For ZrTiPb2O6 (P4/mmm), which pressure brings the lattice parameter a to 4.094 Å? We accept a result within 0.003 Å. Calculations are done with MACE-MPA-0, using MACE 0.3.16. The available settings are 0, 2.5, 5 and 7.5 GPa. No other values can be run.

First run: 0 GPa. Result: 4.114 Å. The current result is too high. We know that pressure usually shortens the lattice parameters. So we move to 5 GPa. The result there is 4.075 Å. From the last two runs, a linear estimate gives about 2.6 GPa. The closest setting we can use is 2.5 GPa. This gives 4.094 Å. This is within the tolerance. The search ends after three runs.